Out of 11 films that contain indium we seek one whose ionisation energy is 4.85 eV to within 0.06 eV, computing the ionisation energy for one candidate at a time with PBEsol in GPAW 26.7.0.

The table below summarises the band gap for each candidate, taken from earlier calculations.

\begin{tabular}{lrrr}
\hline
candidate & crystal structure & film & band gap (eV) \\
\hline
AlInSbP(11-20) & R3m & 10.7 Å & 0.705 \\
GaInAsP(11-20) & – & 8 Å, As at the surface & 1.467 \\
InAgS2(11-20) & P3m1 & 4.1 Å & 1.940 \\
Ga3InAs4(010) & Cm & 4.1 Å & 1.742 \\
In2SbP(11-20) & R3m & 6.5 Å & 0.264 \\
Ga2InAs3(100) & Imm2 & 8.2 Å & 0.993 \\
Al2InP3(11-20) & P3m1 & 4.0 Å & 2.052 \\
In2BiP(11-20) & R3m & 4.4 Å & 1.317 \\
GaIn2Sb3(010) & Imm2 & 20.3 Å & 0.218 \\
AlIn4As3P2(100) & C2 & 9.4 Å & 0.913 \\
Ga2In2SbAsP2(11-20) & – & 8 Å, Sb at the surface & 1.307 \\
\hline
\end{tabular}

For films that contain indium, earlier results suggest that the band gap and the ionisation energy mostly rise together. Candidates with a larger band gap are therefore expected to have a higher ionisation energy.

The first run is for GaIn2Sb3(010) and gives 4.45 eV. Since the value is too low, the next crystal should have a larger band gap. The choice is AlInSbP(11-20), at 0.705 eV, and it yields 5.02 eV. The result lies above the target, which points to a smaller band gap. The next candidate is In2SbP(11-20), with 0.264 eV, and it gives 4.88 eV. The result matches the target of 4.85 eV within the tolerance, and this crystal is the one sought. The search ends after three runs.